**Target density of states near the Fermi level within a set of films that contain scandium**

The aim is to find which of 13 films that contain scandium has a density of states near the Fermi level of 0.484 states/eV per atom, to within 0.020 states/eV per atom. The density of states near the Fermi level is calculated for one candidate at a time with PBEsol in GPAW. Earlier calculations give the following values of mean nearest-neighbour distance for the candidates.

```
candidate	crystal structure	film	mean nearest-neighbour distance (Å)
ScGa4Mo2(101)	I4/mmm	4.1 Å	2.576
ScZrGa2(110)	Pmmm	9.6 Å	2.842
ScHfPt3Si2(010)	–	9 Å, Hf at the surface	2.544
ScInCu2(110)	Heusler	8.9 Å	2.702
ScNbSi4(110)	F222	4.2 Å	2.511
MgScGe2(010)	Amm2	6.1 Å	2.634
Sc2ZnPt(110)	Heusler	6.9 Å	2.755
ScAu2(100)	I4/mmm	5.3 Å	2.792
ScHf2C3(10-10)	P-3m1	11.3 Å	2.198
ScNbGa2(110)	P4/mmm	8.2 Å	2.807
Sc4Ta6C5(11-20)	–	8 Å, Sc at the surface	2.109
ScP(110)	rock salt	5.6 Å	2.583
NaLi6Sc(10-10)	R-3m	5.8 Å	2.929
```

Earlier results for films that contain scandium show that those with a larger mean nearest-neighbour distance mostly have a higher density of states near the Fermi level, and this guides the choice of candidates.

1. The search starts with NaLi6Sc(10-10), which gives 0.907 states/eV per atom.
2. The result lies above the target. The next choice, ScNbSi4(110), has a smaller mean nearest-neighbour distance of 2.511 Å and gives 0.615 states/eV per atom.
3. Since the result is above the target, ScHf2C3(10-10) is chosen next for its smaller mean nearest-neighbour distance of 2.198 Å. Its result is 0.371 states/eV per atom.

On the basis of the search rule and the values obtained, the required mean nearest-neighbour distance lies between 2.198 Å and 2.511 Å. None of the candidates not yet calculated has a mean nearest-neighbour distance in this interval, and the search therefore stops here. The nearest value obtained was 0.371 states/eV per atom, for ScHf2C3(10-10).